To find a volume per atom of 20.91 Å³ within 0.40 Å³ among 8 crystals of space group P4/mmm, candidates are calculated one at a time with PBEsol in VASP.

The mean atomic mass of each candidate is already known:

```
candidate     mean atomic mass (u)
Fe2CoRh                         68
TiZn2Ir                         93
SrCaMn2O6                       33
InAu2Sb                        158
LiGdAg2                         95
Mn2ZnNi                         58
CdHg2SnTe2S2                   119
Fe7CoNi6                        57
```

Among crystals of space group P4/mmm, a higher mean atomic mass has mostly gone with a larger volume per atom in earlier results. The choice is guided by this.

1. The first candidate, Fe7CoNi6, gives 10.72 Å³.
2. Since the result is too low, we turn to a higher mean atomic mass and take InAu2Sb (158 u). It gives 20.79 Å³.

This result is within tolerance of the target, so this is the crystal sought.